For HfTiSi2O8 (I-4m2), the biaxial strain in the (001) plane giving a band gap of 2.81 eV (within 0.02 eV) is determined by a series of rSCAN runs in GPAW 26.7.0. All calculations were performed on structures relaxed with PBE. Calculations are available for -2.4, -1.2, 0, +1.2 and +2.4 % only.

The search is started at 0 %, which gives 2.84 eV.

The value exceeds the target, but the direction of change cannot be told from a single run. A further run at −1.2 % gives 2.93 eV.

The last step went the wrong way, so +1.2 %, on the other side, is tried next. It gives 2.76 eV.

The results for the neighbouring settings 0 % and +1.2 % bracket the target of 2.81 eV, and no setting in between is available. Neither is within the tolerance. 0 % is closest, with 2.84 eV. By linear interpolation the target corresponds to about +0.4 %.

The runs are summarised in the following table, in the order in which they were carried out.

```
strain (%)  band gap (eV)
0                    2.84
−1.2                 2.93
1.2                  2.76
```